The search is for a crystal among 14 crystals of the Cu3Au type whose density is 8.64 g/cm³, within 0.50 g/cm³. Candidates are calculated one at a time with PBEsol in VASP.

The mean atomic mass of each candidate is already known and is listed below.

```
candidate  mean atomic mass (u)
CoAu3                     162.5
Cd3Pd                     110.9
Co3Pd                      70.8
EuSi3                      59.1
NdPt3                     182.4
CaLi3                      15.2
TiRh3                      89.1
PtRu3                     124.6
MgPd3                      85.9
AlMo3                      78.7
Cd3Pb                     136.1
Nb3Cu                      85.6
Mn3Al                      47.9
NaHg3                     156.2
```

Earlier results for crystals of the Cu3Au type show that those with a higher mean atomic mass mostly have a higher density. This relation guides the choice among the candidates.

The first candidate is EuSi3, whose density comes out as 5.70 g/cm³. To raise the value, a crystal with a higher mean atomic mass is needed. TiRh3, with 89.1 u, gives 10.80 g/cm³. A straight line through the last two results puts the target at a mean atomic mass of about 76.4 u. Among the crystals left, AlMo3 comes nearest, with 78.7 u, and it gives 8.61 g/cm³. The value matches 8.64 g/cm³ within the tolerance, so this is the crystal sought.